### A worked search through crystals of three elements for a given effective hole mass

The task is to find which of 12 crystals of three elements has an effective hole mass of 1.41 mₑ, within 0.20 mₑ. For this, the effective hole mass of one candidate after another is calculated with HLE17, using VASP 6.6.1. For the relaxation of the crystal structures, which was done before these calculations, HSE06 had been used.

The table below gives the band gap for each candidate, as obtained in earlier calculations.

| candidate | structure | band gap (eV) |
|---|---|---|
| ZnSiP2 | I-42d | 2.341 |
| TaNbO5 | Cm | 3.020 |
| CaHfN2 | P4/nmm | 2.091 |
| Pb2TeSe | P4/mmm | 0.908 |
| ScAgS2 | I-42d | 2.311 |
| SbNO | I2_12_12_1 | 1.661 |
| InAgS2 | I-42d | 1.462 |
| Cs2PtCl6 | Fm-3m | 2.404 |
| LaAuO2 | Pnnm | 2.092 |
| HfPbN2 | P4/nmm | 1.218 |
| Zr3TiO8 | I-42m | 3.429 |
| Au2MoO4 | spinel | 1.830 |

The choice of candidates can be guided by earlier results for crystals of three elements. In those, the effective hole mass was mostly larger when the band gap was larger.

The first candidate is ZnSiP2, for which an effective hole mass of 0.38 mₑ is obtained.

The result lies below the target. For this reason TaNbO5 is taken next, as its band gap is larger (3.020 eV). A value of 1.41 mₑ is obtained.

This crystal is therefore the one that was looked for, and the search is complete.